The task is to find the pressure at which Bi2SO2 (Pnnm) has a volume per atom of 15.70 Å³, to within 0.10 Å³. The calculations use AM05 in VASP 6.6.1. Keep in mind that runs exist only for 0, 4, 8, 12 and 16 GPa, so the answer must be one of these settings.

The first run, at 0 GPa, gives 17.46 Å³. Because pressure lowers the volume per atom, a result that is too high tells us which side to search on. The next run uses 4 GPa and gives 16.74 Å³.

A linear estimate from the last two results puts the target near 9.8 GPa. We run the closest available setting, 8 GPa, and obtain 16.19 Å³. From the last two runs, a linear estimate places the target at roughly 11.6 GPa. The next run is at 12 GPa, the closest available setting, and yields 15.73 Å³. That result is close enough to the target of 15.70 Å³, and no further runs are needed.

The table below lists every run described above, in the order in which it was carried out.

| pressure (GPa) | volume per atom (Å³) |
|---|---|
| 0 | 17.46 |
| 4 | 16.74 |
| 8 | 16.19 |
| 12 | 15.73 |